At which share of Ta replaced by Nb does the transverse speed of sound of Ta (bcc) reach 1.581 km/s, to within 0.020 km/s? Calculations with PET-OMAD-S in UPET 0.3.1 are used to find out. The choice of settings is limited to 0, 25, 50, 75 and 100 %, and no further values can be calculated.

The first run, at 50 %, gives 1.249 km/s. That is too low, and one run does not show which way to go, so a second run is made at 25 %. It gives 1.239 km/s. The last step went the wrong way, so the next run is at 100 %, on the other side. It gives 1.589 km/s. Since this is close enough to 1.581 km/s, the search ends at this point.

The table below lists every run described above, in the order in which it was carried out.

| share replaced (%) | transverse speed of sound (km/s) |
|---|---|
| 50 | 1.249 |
| 25 | 1.239 |
| 100 | 1.589 |